We want to find the pressure at which LaInSb (I4_1md) has a lattice parameter a of 4.299 Å, give or take 0.002 Å. The runs use PBE in VASP. The settings available for a run are 0, 0.5, 1, 1.5 and 2 GPa, and nothing in between.

Our first setting is 0 GPa, which gives 4.347 Å. The result so far is too high. Since pressure usually shortens the lattice parameters, the next run moves to 0.5 GPa, which gives 4.334 Å.

From the last two runs, a linear estimate lands at about 1.85 GPa. The closest setting we have is 2 GPa. There the value is 4.299 Å. Since the value is within the tolerance, the workflow stops at this point.

Every run so far appears in the table below, in the order in which it was made.

```
pressure (GPa),a (Å)
0,4.347
0.5,4.334
2,4.299
```